# Selecting by formation energy among crystals of space group I-42m

The task is to identify, from 13 crystals of space group I-42m, a crystal whose formation energy equals -0.509 eV/atom within 0.100 eV/atom. I proceed candidate by candidate, calculating the formation energy with PBEsol in VASP. The following table summarises the volume per atom of each candidate, taken from calculations carried out earlier.

| candidate | volume per atom (Å³) |
|---|---|
| ZnBeSn2As4 | 23.484 |
| NiPb3P4 | 24.863 |
| AlCd2AgO4 | 14.292 |
| FeCu2SnS4 | 19.035 |
| ScAgSn2O6 | 12.080 |
| CaLi2GeO4 | 10.776 |
| Cd4Sn3Pb | 25.765 |
| LaYSc2O6 | 12.556 |
| AlInTl2Se4 | 26.287 |
| TiCu2HgS4 | 19.651 |
| Cu2HgSiS4 | 18.817 |
| Na2CaSiO4 | 12.594 |
| SrHfAl2O6 | 10.057 |

My choice is guided by earlier results for crystals of space group I-42m, in which those with a larger volume per atom mostly also show a higher formation energy. I began with LaYSc2O6, for which the formation energy comes out as -3.537 eV/atom. As the value is too low, I went on to AlInTl2Se4, whose volume per atom of 26.287 Å³ is larger. The calculation gives -0.597 eV/atom. This crystal is the one sought, and two runs were enough to find it.